Among 13 crystals that contain barium, a crystal with an effective hole mass of 1.474 mₑ, to within 0.050 mₑ, was sought. Candidates were calculated one after another with PBE, using GPAW. Structural relaxation had been carried out separately, with PBEsol, prior to these calculations.

Earlier calculations had already provided the band gap for each candidate, as shown below.

<table>
<tr><th>candidate</th><th>structure</th><th>band gap (eV)</th></tr>
<tr><td>BaSr3Mg2P3Cl3</td><td>Cm</td><td>0.6</td></tr>
<tr><td>BaCa2Ti3O9</td><td>Cmmm</td><td>1.9</td></tr>
<tr><td>BaTi3Pb2O9</td><td>Cmmm</td><td>1.7</td></tr>
<tr><td>BaW2PbO8</td><td>I-4</td><td>3.6</td></tr>
<tr><td>Ba3CdSn4O12</td><td>Pmm2</td><td>1.1</td></tr>
<tr><td>Ba2MgI2Cl4</td><td>I4/mmm</td><td>3.7</td></tr>
<tr><td>BaSnPCl</td><td>R3m</td><td>1.1</td></tr>
<tr><td>BaTi2SnO6</td><td>Imm2</td><td>1.4</td></tr>
<tr><td>BaLiGaP2</td><td>I-4m2</td><td>0.4</td></tr>
<tr><td>Ba2TiPbO6</td><td>Fm-3m</td><td>1.6</td></tr>
<tr><td>Ba2HfTiO6</td><td>Fm-3m</td><td>2.5</td></tr>
<tr><td>BaLiAgGeSe4</td><td>I-4</td><td>0.6</td></tr>
<tr><td>BaTiAl2O6</td><td>R32</td><td>1.6</td></tr>
</table>

Earlier results for crystals that contain barium showed that those with a larger band gap mostly had a larger effective hole mass, and this guided the choice of candidates. The first calculation, for BaTi2SnO6, yielded 0.874 mₑ. As the value fell short of the target, the next candidate was Ba2HfTiO6, whose band gap was larger at 2.5 eV. The result was 1.161 mₑ. A linear estimate based on the last two results gave a band gap of about 3.7 eV. The candidate Ba2MgI2Cl4, with 3.7 eV, was closest and resulted in 1.466 mₑ. This result identified the crystal that had been sought, after three runs.